Goal: find the biaxial strain in the (0001) plane at which the density of LiTi3Se6 (P-3m1) reaches 5.173 g/cm³, within 0.010 g/cm³. Calculated with PBE+D3(BJ) in VASP. We can compute at -1.2, 0, +1.2 and +2.4 % and at no other settings.

At +1.2 % the value is 5.260 g/cm³. The result is too high. From physics, stretching a crystal usually lowers its density. So the search goes to +2.4 %. It gives 5.169 g/cm³. This meets the target of 5.173 g/cm³. Done after two runs.